## Finding the biaxial strain in the (0001) plane at which Ca2P (R-3m) reaches a set volume per atom

Target: a volume per atom of 33.471 Å³, within 0.040 Å³, for Ca2P (R-3m). Setting varied: biaxial strain in the (0001) plane. Method: r2SCAN+D3(BJ) in VASP 6.6.1. Only the settings -1.5, -1, -0.5 and 0 % can be computed.

Run one, at 0 %: 34.256 Å³. The value so far is too high. Since stretching a crystal usually gives it more volume, the next run uses -1 %, which gives 33.742 Å³. Drawing a straight line through the last two points puts the target near -1.53 %. At -1.5 %, the nearest available setting, the value is 33.484 Å³. This matches the target within the tolerance. The search ends here, after three runs.